The aim is to find which of 9 crystals of space group P4mm has an electronic permittivity of 4.68, within 0.08. The electronic permittivity is calculated for one candidate at a time with PBEsol in the unnamed code. Earlier calculations give the following values of minimum direct gap for the candidates.

| candidate | minimum direct gap (eV) |
|---|---|
| LiNbO3 | 2.62 |
| NaNbO3 | 2.58 |
| RbNbO3 | 2.64 |
| Ba2IClF2 | 4.33 |
| CsNbO3 | 2.62 |
| KNbO3 | 2.43 |
| ZrSnO3 | 2.04 |
| CaTiO3 | 2.86 |
| BaTiO3 | 2.22 |

For crystals of space group P4mm, earlier results show that a larger minimum direct gap mostly goes with a lower electronic permittivity, and the choice of candidates followed this trend.

The first calculation, for RbNbO3, gives 4.25.

The result is below the target, so we choose a crystal with a smaller minimum direct gap, namely BaTiO3 (2.22 eV). It gives 6.20.

The last two results give a linear estimate of about 2.55 eV for the minimum direct gap. Among the candidates left, NaNbO3 is closest with 2.58 eV, and its result is 5.41.

Since the value is too high, the next candidate is LiNbO3, with a larger minimum direct gap of 2.62 eV. Its result is 4.73.

This crystal meets the target within the tolerance, which ended the search after four runs.